For Si3GeO8 (P3), the pressure that brings the lattice parameter c to 8.7356 Å within 0.0040 Å was sought through calculations with PET-OMAD-S+D3(BJ) in UPET. No settings other than 0, 1.5, 3 and 6 GPa can be used in the calculations.

At 0 GPa, the first calculation yielded 8.7502 Å.

Because pressure usually shortens the lattice parameters, a value that is too high indicates on which side the next setting should lie. Accordingly, 3 GPa was tried, with a result of 8.7155 Å.

According to a straight line through the two latest results, the target lies at about 1.3 GPa. At 1.5 GPa, the nearest possible setting, 8.7331 Å was obtained.

The target of 8.7356 Å was thus met within the tolerance, and no further runs were made.